Searching films that contain lead for a chosen band gap

Calculations with r2SCAN in VASP 6.6.1 are used to find which of 11 films that contain lead has a band gap of 0.45 eV. Candidates are taken one by one, and a deviation of up to 0.10 eV is accepted. The mean nearest-neighbour distance of each candidate is known from earlier calculations:

| candidate | crystal structure | film | mean nearest-neighbour distance (Å) |
|---|---|---|---|
| Ca2PbO4(010) | Pbam | 4.9 Å | 2.181 |
| PbSnS2(010) | Amm2 | 6.1 Å | 2.543 |
| Pb3Se2S(001) | Immm | 6.4 Å | 2.965 |
| CdSnPbTe3(11-20) | P3m1 | 8.8 Å | 2.922 |
| PbSO3(010) | P2_1/m | 10.8 Å | 1.717 |
| GePbC(11-20) | P-3m1 | 5.8 Å | 1.996 |
| MgPbSe2(11-20) | R-3m | 4.1 Å | 2.625 |
| SnPb4S5(010) | Immm | 11.6 Å | 2.675 |
| SnPbTeSe(100) | P4/nmm | 6.6 Å | 2.808 |
| MgPb2Te2Se(110) | I4mm | 12.6 Å | 2.864 |
| Pb5SeS4(100) | C2/m | 12.3 Å | 2.777 |

The search relies on a trend seen in earlier results for films that contain lead. Those with a larger mean nearest-neighbour distance mostly have a smaller band gap.

Pb3Se2S(001) is calculated first. The result is 0.00 eV. The value lies below the target, so the next candidate needs a smaller mean nearest-neighbour distance. SnPbTeSe(100), with 2.808 Å, gives 0.41 eV. That matches the target of 0.45 eV, so this is the crystal sought. The search stops here.